To determine at which strain along [001] under uniaxial stress the minimum direct gap of Si14GeSn (P-42m) comes to 0.41 eV (within 0.01 eV), we performed a series of r2SCAN calculations with VASP 6.6.1. Runs can be carried out only at 0, +1.5, +3 and +4.5 %, with no intermediate settings.

At 0 %, the initial run returns 0.51 eV. With the first run placed at one end of the range of settings and its result too high, all remaining candidates lie on a single side. Among them, +1.5 % comes next, and it gives 0.47 eV. The value approaches the target but does not yet reach it. Going further, to +3 %, gives 0.41 eV. After three runs, the setting +3 % yields 0.41 eV, which satisfies the target of 0.41 eV.